The task is to find the pressure that brings the minimum direct gap of Si2SnCO8 (P3m1) to 2.617 eV, within 0.020 eV. Each run is a calculation with PBEsol in GPAW with local orbitals. The calculations are limited to the settings 0, 1.5, 3, 4.5 and 6 GPa.

Start with a run at 0 GPa. This gives 2.494 eV. A first result below the target at the outermost setting leaves only one direction open. The search therefore turns to 3 GPa and finds 2.744 eV. From the last two points, a straight line predicts the target at roughly 1.5 GPa. We choose 1.5 GPa, which is closest. The result is 2.623 eV. The result agrees with the target 2.617 eV within the tolerance. We stop after three runs.